### Selecting from crystals that contain nitrogen by bulk modulus

Which of 12 crystals that contain nitrogen reaches a bulk modulus of 242.3 GPa, within 8.0 GPa? Each candidate is calculated in turn with PET-OMAD-S in UPET 0.3.1. The table below lists the volume per atom of every candidate, taken from earlier calculations.

| candidate | structure | volume per atom (Å³) |
|---|---|---|
| Ti2Nb2MoN5 | Cm | 9.92 |
| Ta2Nb2CN3 | Cmm2 | 10.79 |
| Zr2HfTiN4 | P-6m2 | 11.03 |
| Sc2Al2GaN5 | R3m | 12.13 |
| Ti3Nb2N5 | I4/mmm | 9.82 |
| Zr2HfCN2 | C2/c | 11.95 |
| YScN2 | C2/m | 12.76 |
| Ga3AsPN | Imm2 | 17.55 |
| BaLi4N2 | I4_1/amd | 14.61 |
| AlIn3N4 | P3m1 | 14.23 |
| Ga2In2AsN3 | R3m | 15.99 |
| TiVMoN3 | P3m1 | 9.17 |

In crystals that contain nitrogen, as earlier results show, the bulk modulus mostly falls as the volume per atom rises, being lower where the volume per atom is larger, and the choice follows this.

The first candidate is Sc2Al2GaN5, with a bulk modulus of 165.6 GPa. The result is too low, which points to a smaller volume per atom. The next candidate is therefore Ti3Nb2N5, with a volume per atom of 9.82 Å³, and it gives 279.6 GPa. The last two results, joined by a straight line, point to a volume per atom of about 10.58 Å³. Of the remaining crystals, Ta2Nb2CN3, with 10.79 Å³, is closest and gives 297.5 GPa. Contrary to the rule of thumb, Ta2Nb2CN3 lies further from the target, which shows that the volume per atom does not decide alone. The search continues. Since the result is too high, Zr2HfCN2 is taken next, with its larger volume per atom of 11.95 Å³. It gives 235.3 GPa. With this value inside the tolerance, the search is complete after four runs.